Memo: thickness of a film with (010) faces needed to reach a target mean nearest-neighbour distance for Zr3TiN2 (Amm2)

Question: at which thickness of a film with (010) faces does the mean nearest-neighbour distance of Zr3TiN2 (Amm2) reach 2.153 Å, within 0.001 Å? Calculations with PET-OMat-S in UPET 0.3.1 are used to answer it. Only the following settings can be checked: 3.8, 7.7, 11.5 and 15.4 Å.

Starting at 11.5 Å yields 2.177 Å. Since the value is too high and the direction is not yet known, a second run was made at 7.7 Å. It gives 2.173 Å. Not far enough yet. At 3.8 Å, one step further, the result is 2.153 Å. This lies within tolerance of the target of 2.153 Å, and the search ends after three runs.